The task is to find a crystal with a minimum direct gap of 0.46 eV among 16 crystals that contain indium. A result within 0.08 eV counts. We run revPBE in GPAW 26.7.0, one candidate at a time. Before these calculations, each structure was relaxed with PBE. To guide the choice, we use the mean atomic mass. It is known for all candidates, as listed below.

```json
[
  {"candidate": "AlGaInP3", "structure": "Cm", "mean atomic mass (u)": 50.74},
  {"candidate": "InP", "structure": "wurtzite", "mean atomic mass (u)": 72.90},
  {"candidate": "InCu7O4", "structure": "C2/m", "mean atomic mass (u)": 51.97},
  {"candidate": "NaInCl4", "structure": "R-3m", "mean atomic mass (u)": 46.60},
  {"candidate": "Ga3InAs3P", "structure": "Pmm2", "mean atomic mass (u)": 72.47},
  {"candidate": "In2Te5", "structure": "I4/m", "mean atomic mass (u)": 123.95},
  {"candidate": "InAlSb2", "structure": "R3m", "mean atomic mass (u)": 96.33},
  {"candidate": "InAlN2", "structure": "I4_1/amd", "mean atomic mass (u)": 42.45},
  {"candidate": "GaInTeSe", "structure": "C2", "mean atomic mass (u)": 97.78},
  {"candidate": "InAgS2", "structure": "I-42d", "mean atomic mass (u)": 71.70},
  {"candidate": "GaInCu2O4", "structure": "P-3m1", "mean atomic mass (u)": 46.95},
  {"candidate": "AlInP2", "structure": "R3m", "mean atomic mass (u)": 50.94},
  {"candidate": "GaInP2", "structure": "R3m", "mean atomic mass (u)": 61.62},
  {"candidate": "AlInCu2O4", "structure": "P-3m1", "mean atomic mass (u)": 41.61},
  {"candidate": "Sc2InN3", "structure": "C2/m", "mean atomic mass (u)": 41.13},
  {"candidate": "ScAlInN3", "structure": "P3m1", "mean atomic mass (u)": 38.13}
]
```

Here a rule from crystals that contain indium helps. As the mean atomic mass goes up, the minimum direct gap mostly goes down in these crystals. We choose accordingly.

First up: AlInCu2O4. We get a minimum direct gap of 1.20 eV. Above the target, so the next candidate should have a higher mean atomic mass. InAgS2, at 71.70 u, gives 0.41 eV. That is our crystal. In total we made two runs.